At which share of Si replaced by V does the lattice parameter a of ZrRuSi (P-62m) come to 6.5359 Å, within 0.0100 Å? Calculations with PET-MAD-S 1.6 in UPET are used to answer this. Runs are possible at 0, 33.3, 66.7 and 100 % only, so the answer has to be one of these settings.

At 33.3 %, the first run yields 6.6461 Å. A second run at 66.7 % is needed, because the value is too high and one point alone does not show the direction. It gives 6.5412 Å. That result lies close enough to 6.5359 Å, so no further run is needed.